The target was a density of 4.92 g/cm³, within 0.08 g/cm³, and the candidates were 12 crystals that contain zinc. I calculated them one at a time with PET-OMat-S+D3(BJ) in UPET 0.3.1.

Each candidate's mean atomic mass was known in advance and is given here.

| candidate | structure | mean atomic mass (u) |
|---|---|---|
| ZnHgS2 | P3m1 | 82.52 |
| Zn4BeCdHg2Te4Se4 | Fmm2 | 100.65 |
| ZnCd2Cl6 | C2/m | 55.88 |
| Zn3BeSeS3 | R3m | 47.54 |
| Mg2ZnAl3Sb3Te3 | Cm | 78.58 |
| ZnCd3Se3S | Pm | 83.95 |
| ZnHg4Te5 | Imm2 | 150.57 |
| ZnCdTe2 | P3m1 | 108.25 |
| Zn3HgTe4 | P3m1 | 113.39 |
| ZnCd3Te4 | P-43m | 114.13 |
| ZnCd6S7 | I-4m2 | 68.88 |
| ZnAlInSe4 | I-4 | 74.72 |

In earlier results for crystals that contain zinc, the density was mostly higher when the mean atomic mass was higher, which I used to pick the next candidate.

The search began with ZnCd3Te4, for which I got 5.75 g/cm³.

Since the value was too high, I went for ZnCd3Se3S, with a lower mean atomic mass of 83.95 u. It came out at 5.33 g/cm³.

A linear estimate from the previous two results put the target at a mean atomic mass near 54.49 u. Next was ZnCd2Cl6, whose mean atomic mass of 55.88 u was the closest left, and it came out at 3.88 g/cm³.

From a linear estimate based on the last two results, the target corresponded to a mean atomic mass of roughly 76.01 u. The closest remaining candidate was ZnAlInSe4, at 74.72 u, which gave 4.97 g/cm³.

The result was within the tolerance, so the search among the crystals ended here after four runs.